The aim is to find, among 16 crystals that contain niobium, one with a maximum zone-centre phonon frequency without LO shift of 343 cm⁻¹, within 20 cm⁻¹. Candidates are calculated one by one with PET-MAD-S 1.6 in UPET. Earlier calculations give the mean nearest-neighbour distance of each candidate:

| candidate | structure | mean nearest-neighbour distance (Å) |
|---|---|---|
| Nb3W5 | Im-3m | 2.79 |
| Nb7V | I4/mmm | 2.83 |
| Hf3NbC2N2 | Cm | 2.25 |
| HfTaNb2N4 | P-6m2 | 2.20 |
| Na4NbSbAs4 | I222 | 2.69 |
| NbAu3 | P4/mmm | 2.89 |
| Ta3NbO10 | Amm2 | 1.87 |
| Hf2Nb3CN4 | Cm | 2.19 |
| TaNb6C7 | P-6m2 | 2.27 |
| NbVGa6 | C2/m | 2.64 |
| Nb2WCN2 | C2 | 2.21 |
| TaNbAsN | Cm | 2.35 |
| TaNbO4 | Pmn2_1 | 1.97 |
| Nb2Si2CN | P4mm | 2.03 |
| NbVSiGe | Pmmm | 2.57 |
| TiNbN2 | Pmm2 | 2.18 |

In earlier results for crystals that contain niobium, those with a larger mean nearest-neighbour distance mostly have a lower maximum zone-centre phonon frequency without LO shift. The choice of candidate follows this trend.

The first run, on Nb3W5, yields 223 cm⁻¹.

Since the result lies below the target, NbVGa6 comes next, with a smaller mean nearest-neighbour distance of 2.64 Å. Its value is 251 cm⁻¹.

By a linear estimate from the last two results, the target lies near a mean nearest-neighbour distance of 2.15 Å. The closest candidate left is TiNbN2 (2.18 Å), which yields 623 cm⁻¹.

Drawing a straight line through the two latest points gives a mean nearest-neighbour distance near 2.53 Å, so NbVSiGe (2.57 Å) is next. It gives 338 cm⁻¹.

NbVSiGe meets the target with 338 cm⁻¹, after four runs.